**Thickness of a film with (110) faces needed to reach a target minimum direct gap in ZnTe (zinc blende)**

For ZnTe (zinc blende), the question is which thickness of a film with (110) faces gives a minimum direct gap of 1.766 eV, within 0.020 eV. Calculations with WC, run in GPAW 26.7.0, are used to answer it. The crystal structures were relaxed beforehand with PBE, a different method from the one used for the values here. Calculations are available only at the following settings: 6.6, 8.7, 10.9 and 13.1 Å.

We begin at 6.6 Å, where the calculation gives 1.817 eV.

The search began at one boundary of the settings, where the value proved too high. Moving to the only side left, it tries 8.7 Å and finds 1.758 eV. Since this lies within the tolerance, the search is finished.